Using r2SCAN in the unnamed code, I searched for the biaxial strain in the (0001) plane that brings the mean nearest-neighbour distance of SiGe3 (P3m1) to 2.406 Å, within 0.002 Å. The settings are limited to -1.5, -0.75, 0, +0.75 and +1.5 %, so any run has to use one of them.

I began with a run at 0 % and got 2.417 Å. The value so far is too high. Since stretching a crystal usually moves its atoms apart, I moved to -1.5 %, which gave 2.397 Å. Following a straight line through the last two runs leads to about -0.82 %. The nearest available setting, -0.75 %, gave 2.407 Å. Since this lies within the tolerance, no further runs were needed. The search took three runs in total.

The runs described above appear in the table below, earliest first.

| strain (%) | mean nearest-neighbour distance (Å) |
|---|---|
| 0 | 2.417 |
| -1.5 | 2.397 |
| -0.75 | 2.407 |